It is to be determined which of 8 crystals that contain mercury reaches a bulk modulus of 50 GPa, with a tolerance of 1 GPa. The calculations are run one candidate at a time in SIESTA, with vdW-DF-cx.

The formation energy of each candidate, known from earlier calculations, is listed in the table below.

| candidate | formation energy (eV/atom) |
|---|---|
| Hg2PI (R3m) | -0.207 |
| MgHgS2 (R3m) | -0.959 |
| Cd2HgSeS2 (P3m1) | -0.529 |
| CdHgSeS (P3m1) | -0.485 |
| Na2MgHg (P6_3/mmc) | -0.195 |
| HgPbTe2 (R-3m) | -0.250 |
| AlHgSbSe (R3m) | -0.275 |
| KHgCl3 (cubic perovskite) | -1.588 |

For crystals that contain mercury, earlier results indicate that the bulk modulus is mostly lower when the formation energy is higher. This trend was applied when selecting candidates. First, AlHgSbSe is tried, giving 52 GPa. Too high a value is found, so the search moves to a higher formation energy. For Na2MgHg, with -0.195 eV/atom, 27 GPa is obtained. Too low a value is found, so the search moves to a lower formation energy. For HgPbTe2, with -0.250 eV/atom, 50 GPa is obtained. Since the result lies within the tolerance of the target, the search among the crystals is ended here, after three runs.